The question is at which biaxial strain in the (001) plane the volume per atom of Zr2HfTiO8 (Immm) reaches 12.184 Å³, to within 0.030 Å³. Calculations with VASP 6.6.1 at the PBEsol level are used to answer it. Calculations are, however, available only at -1.6, -0.8, 0, +0.8 and +1.6 %, so the answer must be drawn from these settings alone.

The first run, at 0 %, gives 12.036 Å³.
Because stretching a crystal usually gives it more volume, a value that is too low indicates which side of the range to explore. The next run, at +1.6 %, yields 12.354 Å³.
Taking the last two results to lie on a straight line gives an estimate of about +0.74 %, and the run is made at the nearest available setting, +0.8 %. It gives 12.195 Å³.
The result lies within the tolerance, so no further runs are needed.

The calculations just described are summarised, run by run and in the order performed, in the following table.

```
strain (%)  volume per atom (Å³)
0                         12.036
1.6                       12.354
0.8                       12.195
```